A search was made for the biaxial strain in the (001) plane that brought the volume per atom of Si2GeO6 (C222) to 14.59 Å³, within 0.02 Å³, using calculations with rigid-ion Morse in LAMMPS. Runs were possible only at the following settings: -2.4, -1.6, -0.8 and 0 %.

Starting at 0 %, the calculation gave a value of 14.89 Å³. The current value was too high, and because stretching a crystal usually gives it more volume, the search turned to the side this implied. At −1.6 % the result was 14.70 Å³.

A linear estimate put the target at approximately −2.53 %. The closest setting that could be used was −2.4 %, where the result was 14.59 Å³. The value was within the tolerance, so the search concluded after three runs.

All runs from the preceding account are collected in the table below, in chronological order.

```
strain (%)  volume per atom (Å³)
0                          14.89
−1.6                       14.70
−2.4                       14.59
```